The density of Y3Au3Sb4 (I-43d) depends on the biaxial strain in the (001) plane. Runs with r2SCAN in VASP are used to find where it comes to 9.425 g/cm³, within 0.030 g/cm³. Runs can only be done at -2.4, -1.2, 0, +1.2 and +2.4 %. Nothing in between is available.

Starting at 0 %, the calculation returns 9.189 g/cm³.
So far the result is too low. It is known that stretching a crystal usually lowers its density. This points to -2.4 % as the next setting, and it gives 9.444 g/cm³.
That is close enough to the target of 9.425 g/cm³, so the search stops here after two runs.
An exact value of 9.425 g/cm³ would lie at about -2.22 %, by interpolation between runs.